The following question is considered: at which biaxial strain in the (0001) plane is a volume per atom of 24.058 Å³ obtained for ZrHf2Se6 (P-3m1), within 0.060 Å³? It is answered by calculations with PBE+D3(BJ) in VASP. The settings open to calculation are restricted to -0.8, 0, +0.8 and +1.6 %.

A first calculation is made at +1.6 %, giving 24.876 Å³. The value obtained so far is too high. Since stretching a crystal usually gives it more volume, the next run is made at +0.8 %, which gives 24.567 Å³. A straight line through the last two runs reaches the target at about -0.52 %. The nearest available setting is -0.8 %, which gives 23.940 Å³. The target lies between the results at -0.8 % and +0.8 %, so the next run is made at 0 %, between the two. It gives 24.257 Å³. The target of 24.058 Å³ lies between the results for the neighbouring settings -0.8 % and 0 %, but neither result falls within the tolerance. The closest is obtained at -0.8 %, with 23.940 Å³. A linear interpolation between the two results reaches the target at about -0.50 %.